## Substitution energy target across point defects in crystals that contain sulfur

Target: substitution energy of 3.11 eV, tolerance 0.10 eV, among 12 point defects in crystals that contain sulfur. Substitution energy is computed per candidate, using PBEsol in GPAW 26.7.0.

For each candidate, change in volume per atom is already known from earlier calculations:

\begin{tabular}{lrrr}
\hline
candidate & crystal structure & defect & change in volume (\%) \\
\hline
MgZnCdS3 & P3m1 & Te-doped, cell of 24 atoms & 3.65 \\
FeCu2GeS4 & I-42m & Ga-doped, cell of 32 atoms & 0.12 \\
SiGeS4 & I-4 & P-doped, cell of 30 atoms & -0.66 \\
Be3Te2S & Cc & Li-doped, cell of 36 atoms & 1.07 \\
GaCuS2 & I-42d & Sn-doped, cell of 32 atoms & 2.26 \\
Mn2SeS & R-3m & Cl-doped, cell of 28 atoms & -0.84 \\
ZnAlGaS4 & I-4 & Bi-doped, cell of 35 atoms & 4.53 \\
ZnCd5SeS5 & P2 & As-doped, cell of 24 atoms & 0.81 \\
Cs6ZnSnS6 & Cm & P-doped, cell of 28 atoms & 0.22 \\
Sc2CdS4 & spinel & Zn-doped, cell of 28 atoms & -1.85 \\
ZnGa2S4 & I-4 & Si-doped, cell of 35 atoms & 0.63 \\
CuCSN & P6\_3mc & Se-doped, cell of 32 atoms & 1.80 \\
\hline
\end{tabular}

Earlier results on point defects in crystals that contain sulfur show a trend: where change in volume per atom is larger, substitution energy is mostly higher. Candidates are chosen with this in mind. Run 1, P-doped Cs6ZnSnS6: 2.49 eV. This lies below the target. A crystal with a larger change in volume per atom is tried next: Li-doped Be3Te2S, at 1.07 %. The result is 0.32 eV. The result for Li-doped Be3Te2S moved away from the target, against the rule of thumb. Change in volume per atom is not all that counts. Result too low. Next candidate Bi-doped ZnAlGaS4, change in volume per atom 4.53 %, larger than before. Result 3.15 eV. The result is close enough to 3.11 eV, so this crystal is the one. Search finished.